At which pressure does the density of Ti (hcp) come to 4.905 g/cm³, within 0.030 g/cm³? I used r2SCAN calculations in GPAW 26.7.0 to find out. I can only run the calculation at the following settings: 0, 4, 8, 12 and 16 GPa.

I started at 0 GPa, which gives 4.603 g/cm³. So far the value is too low. Since pressure raises the density, I moved to 8 GPa, which gives 4.890 g/cm³. I accepted this value, since it lies within the tolerance, and made no further runs.